The task in this exercise is to find the share of In replaced by Al that brings the lattice parameter b of In2O3 (C2/m) to 3.37 Å, to within 0.02 Å, using SevenNet-l3i5 as implemented in SevenNet. Calculations are available only at the following settings: 0, 25, 50, 75 and 100 %.

At 100 %, the first result is 2.94 Å. Here the first result is too low, and it came from an extreme setting. That leaves settings on one side only. Taking 50 % next, we obtain 3.20 Å. The linear estimate from the last two runs is about 17 %. Taking the nearest setting, 25 %, we find 3.25 Å. Continuing in the same direction to 0 % gives 3.36 Å. Here the result meets the target within the tolerance, and the search is complete after four runs.